At which biaxial strain in the (100) plane does the minimum optical phonon frequency of TiAl (P4/mmm) reach 237 cm⁻¹, within 1 cm⁻¹? We answer this with calculations using MEAM in LAMMPS 22 Jul 2025. The runs are limited to -2.4, -1.2, 0, +1.2 and +2.4 %.

We begin with 0 %. This gives 234 cm⁻¹.

The result is below the target. We do not yet know the direction. A second run at +2.4 % gives 215 cm⁻¹.

The result moved away from the target. We therefore try -2.4 %, in the other direction. The result is 249 cm⁻¹.

The last two runs give a linear estimate of about -0.7 %. The nearest available setting is -1.2 %. There we get 241 cm⁻¹.

The settings -1.2 % and 0 % are neighbours. The target of 237 cm⁻¹ lies between their results. Neither result is within the tolerance. The closer one is 0 %, with 234 cm⁻¹. A straight line between the two results reaches 237 cm⁻¹ at about -0.5 %.

The next table collects the runs described so far. They are listed in the order they were made.

```
strain (%)  min. optical phonon at Γ (cm⁻¹)
0                                       234
2.4                                     215
-2.4                                    249
-1.2                                    241
```